### A search over the pressure for the minimum direct gap of Al3InN4 (P3m1)

The aim of this search is to find the pressure at which the minimum direct gap of Al3InN4 (P3m1) reaches 3.46 eV, within 0.01 eV. The question is answered with PBE0@PBE calculations in GPAW. The crystal structures used here had been relaxed beforehand with PBEsol. It should be kept in mind that the runs are restricted to the settings 0, 5, 10 and 15 GPa.

The first calculation, at 0 GPa, gives 3.26 eV. The search began at one of the two extreme settings, and the value obtained there was too low. This leaves only the settings on a single side as options, and 10 GPa was run next. It gave 3.41 eV.

A straight line through the last two results reaches the target at about 13.3 GPa. The nearest available setting is 15 GPa, which gives 3.47 eV. This is within the tolerance, and the search ends here after three runs.